Selection by density within a set of crystals of space group P-3m1

The aim was to find, among 10 crystals of space group P-3m1, a crystal whose density equals 13.115 g/cm³ to within 0.300 g/cm³. Each candidate was calculated in turn using r2SCAN in the unnamed code.

The candidates and their known mean atomic masses are listed in the table below.

```
candidate   mean atomic mass (u)
Sc2GaN3                     33.6
CaLi2Ag3                    62.9
Nb4Si2CN                    56.7
ZrTi                        69.5
Hf2TaC3                     95.7
Li13Ge5                     25.2
Ag2GePbO4                   69.9
MgNb2Pb3O9                  65.0
Ga3Pt2                     119.9
LaYO3                       55.2
```

In previous work on crystals of space group P-3m1, crystals with a higher mean atomic mass were found for the most part to have a higher density. This observation informed the order in which candidates were examined. The search started with Sc2GaN3, yielding 5.216 g/cm³. With the result below the target, the search moved to Hf2TaC3, whose mean atomic mass is higher at 95.7 u, and obtained 13.268 g/cm³. This crystal thus satisfies the target of 13.115 g/cm³ and concludes the search.